# Finding the pressure that gives Ce3Ga (Cu3Au type) a target density of states near the Fermi level

This workflow looks for the pressure that brings the density of states near the Fermi level of Ce3Ga (Cu3Au type) to 2.841 states/eV per atom, with a tolerance of 0.007 states/eV per atom. The calculations use PBE+SOC in FLEUR. The crystal structures used here were relaxed beforehand with LDA. No run can be made at settings other than 0, 0.5, 1, 1.5 and 2 GPa.

The starting point is 0 GPa, and the result there is 2.876 states/eV per atom.

The first run used the setting at one end of the available range, and its result was too high. Only settings on one side of it remain, so the next run uses 1 GPa, which gives 2.804 states/eV per atom.

From the last two runs, a linear estimate puts the target at about 0.49 GPa. The run is made at 0.5 GPa, the nearest available setting, and gives 2.839 states/eV per atom.

With this result inside the tolerance, the workflow stops, having used three runs in total.